Using r2SCAN in VASP 6.6.1, we went through 8 crystals that contain silicon one candidate at a time, looking for one with an effective electron mass of 0.441 mₑ, within 0.010 mₑ. The geometries used throughout were relaxed beforehand with PBEsol, a different method from the one used for the properties. The following table collects the minimum direct gap for each candidate, as obtained in earlier calculations.

| candidate | minimum direct gap (eV) |
|---|---|
| SiSnSe4 (C2) | 1.31 |
| Si9Ge (Cm) | 1.13 |
| ZrSi2GeO8 (Cmm2) | 3.12 |
| Zr2SiGeO8 (Pmmm) | 2.01 |
| Tl2HgSiTe4 (I-42m) | 0.71 |
| ZrSiO4 (C2) | 5.44 |
| Si3Ge3SnC (Cm) | 0.41 |
| ZrSiGe2O8 (P3m1) | 3.98 |

Among crystals that contain silicon, a larger minimum direct gap has mostly gone together with a larger effective electron mass in earlier results. This trend guides which candidate we try next.

The first candidate is Si3Ge3SnC, with an effective electron mass of 0.253 mₑ.

Since the value is too low, the next candidate should have a larger minimum direct gap. We chose Zr2SiGeO8, with 2.01 eV, and found 0.416 mₑ.

Being below the target, this calls for a candidate with a larger minimum direct gap. ZrSi2GeO8, at 3.12 eV, gives 0.541 mₑ.

At this point the search ends without a match. Going by the results so far and the rule that guided the search, the crystal we are looking for should have a minimum direct gap between 2.01 eV and 3.12 eV, yet none of the untried candidates falls in that range. The closest we came was Zr2SiGeO8, with 0.416 mₑ.